## Screening crystals of space group R-3m for a wanted Fermi velocity

Question: which of 13 crystals of space group R-3m has a Fermi velocity of 5.752 ×10⁵ m/s, within 0.200 ×10⁵ m/s? The Fermi velocity is calculated for one candidate at a time, with optB86b-vdW in VASP.

Already available for all candidates is the mean atomic mass:

| candidate | mean atomic mass (u) |
|---|---|
| GaPb | 138.5 |
| ZrTaC2 | 74.0 |
| ZrVC2 | 41.5 |
| Hf2GaC | 109.7 |
| LuZrN2 | 73.6 |
| NiRu | 79.9 |
| RuMo | 98.5 |
| YZrN2 | 52.0 |
| Ti2GaC | 44.4 |
| RhRu | 102.0 |
| Nb2GaC | 66.9 |
| CoPtO2 | 71.5 |
| InSb | 118.3 |

Earlier results for crystals of space group R-3m show that those with a higher mean atomic mass mostly have a higher Fermi velocity. This guides the choice. Run 1 is ZrVC2. Result: 3.909 ×10⁵ m/s. To bring the value up, Nb2GaC is chosen (mean atomic mass 66.9 u, higher). Result: 4.789 ×10⁵ m/s. By a straight-line estimate the target lies at a mean atomic mass of about 94.7 u. Next is RuMo (98.5 u), the closest left: 5.647 ×10⁵ m/s. Close enough to 5.752 ×10⁵ m/s, so this crystal is the answer. Stopped after three runs.